### Ga4C (R-3m): reaching a target mean nearest-neighbour distance by varying the biaxial strain in the (0001) plane

The mean nearest-neighbour distance of Ga4C (R-3m) depends on the biaxial strain in the (0001) plane. We look for the biaxial strain in the (0001) plane that gives 2.042 Å, within 0.001 Å. For this we run r2SCAN calculations in VASP. Only a fixed set of settings is available. These are -1, -0.5, 0, +0.5 and +1 %.

We start at 0 %. The result is 2.048 Å. The result so far is too high. We know that stretching a crystal usually moves its atoms apart. So the next run uses -0.5 %. It gives 2.045 Å. Draw a straight line through the last two results. It meets the target near -1.00 %. The closest setting we can use is -1 %, which gives 2.042 Å. The value lies within the tolerance. We stop after three runs.